The objective is a uniaxial stress of 0.532 GPa for Na2MoO4 (spinel), to within 0.070 GPa, by adjusting the strain along [001] under uniaxial stress. Each run is a PET-OMat-S calculation in UPET. Only the following settings can be evaluated: -1, -0.5, +0.5 and +1 %.

The search begins at -0.5 %, which gives -0.378 GPa. With the result too low, the next setting is chosen on the side indicated by physics: more stretching needs more tensile stress. The run at +1 % returns 0.692 GPa. With the target enclosed by the values at -0.5 % and +1 %, the search continues at +0.5 %, which yields 0.355 GPa. The target of 0.532 GPa lies between the results for the neighbouring settings +0.5 % and +1 %, but neither result is within the tolerance. The closest is +1 %, with 0.692 GPa. A straight line between the two results reaches the target at about +0.76 %.